Among 13 crystals of space group P3m1 that contain nitrogen, the aim was to find one with a maximum zone-centre phonon frequency without LO shift of 499.36 cm⁻¹ within 10.00 cm⁻¹. The maximum zone-centre phonon frequency without LO shift was calculated for one candidate at a time with PET-OMat-S in UPET.

Earlier calculations had given the mean nearest-neighbour distance of every candidate. These values are collected in the following table.

```
candidate	mean nearest-neighbour distance (Å)
RuWN2	2.004
GaInN2	2.029
InTlSbN	2.430
Ga3InAs2N2	2.195
Al2InN3	1.935
InB2PN2	1.673
Ga2InSb2N	2.418
ZrVN2	2.168
TiNbN	2.129
Y3Al2GaN6	2.025
TaNbCrN3	2.130
Zr3HfNb2N6	2.257
ZrTiMoN3	2.174
```

Candidates were selected using the trend found earlier for crystals of space group P3m1 that contain nitrogen: a larger mean nearest-neighbour distance mostly came with a lower maximum zone-centre phonon frequency without LO shift.

The search began with TiNbN, which gave 550.93 cm⁻¹.

The result was too high, so a crystal with a larger mean nearest-neighbour distance was chosen next: ZrTiMoN3, with a mean nearest-neighbour distance of 2.174 Å. It gave 549.20 cm⁻¹.

The next candidate, Zr3HfNb2N6, was chosen for its larger mean nearest-neighbour distance of 2.257 Å, because the previous value was too high. It gave 523.32 cm⁻¹.

A linear estimate from the two most recent results put the target near a mean nearest-neighbour distance of 2.334 Å. The closest remaining candidate was Ga2InSb2N, with 2.418 Å, which yielded 497.99 cm⁻¹.

This value agreed with the target of 499.36 cm⁻¹ within the tolerance, and the crystal was taken as the one sought.